### Determination of the pressure that sets the band gap of KBr (rock salt)

This section determines the pressure for which KBr (rock salt) has a band gap of 5.87 eV, with a tolerance of 0.02 eV. The calculations were done with PySCF 2.15.1 at the B3LYP level. Geometry relaxation had been carried out with r2SCAN and was not repeated here. Runs are limited to 0, 1, 2 and 3 GPa.

At 2 GPa, the calculated value is 6.20 eV. Too high. With a single point the direction is undetermined, so 3 GPa is tried next and gives 6.34 eV. A straight line through the last two points meets the target at about −0.4 GPa, so the next run is at 0 GPa, the nearest available setting. It gives 5.88 eV. This meets the target of 5.87 eV within the tolerance, and the search stops here.